At which share of As replaced by Sb does the bulk modulus of Be2SiSnAs4 (I-4) reach 66.77 GPa, within 0.80 GPa? This is determined here through PBEsol calculations in VASP. Calculations are available only at the following settings: 0, 25, 50, 75 and 100 %.

Starting at 50 %, the value obtained is 64.26 GPa. Being too low, the result calls for a second run to establish the direction. At 25 %, the value is 68.48 GPa. The results for the adjacent settings 25 % and 50 % enclose the target of 66.77 GPa, yet both lie outside the tolerance. The search thus ends without a match. The better of the two is 25 %, at 68.48 GPa. Linear interpolation between the results indicates a crossing at about 35 %.